# Finding the biaxial strain in the (110) plane that gives ZrO2 (P4_2/nmc) a set maximum zone-centre phonon frequency without LO shift

The task: find the biaxial strain in the (110) plane that gives ZrO2 (P4_2/nmc) a maximum zone-centre phonon frequency without LO shift of 627.6 cm⁻¹, within 0.9 cm⁻¹. We calculate with PBE in VASP. We restrict the search to the settings we can compute, which are -0.75, 0, +0.75 and +1.5 %.

We start at 0 %. The result is 621.2 cm⁻¹. Too low. To find the direction we need a second point. At +1.5 % the result is 609.3 cm⁻¹.

The linear estimate from the last two runs is about -0.81 %. The nearest setting we can use is -0.75 %. The result is 627.4 cm⁻¹. This lies within the tolerance of the target, so the search ends.